# Si (P6_3/mmc): adjusting thickness of a hydrogen-capped film with (0001) faces to obtain a required band gap

The aim is to find the thickness of a hydrogen-capped film with (0001) faces at which Si (P6_3/mmc) attains a band gap of 1.9 eV (tolerance 0.1 eV). Calculations with HSE06@PBE in GPAW are used to answer this. All calculations start from geometries previously relaxed with PBEsol. Results can be obtained at 6.3, 9.5, 12.6 and 15.8 Å. Intermediate or additional settings are not available.

The first run, at 9.5 Å, gives 1.5 eV.

Being too low, the result calls for a second run to establish the direction. At 12.6 Å, the value is 1.3 eV.

The previous step having gone the wrong way, the run at 6.3 Å, on the opposite side, follows. It returns 1.9 eV.

This lies within the tolerance, and the search ends here.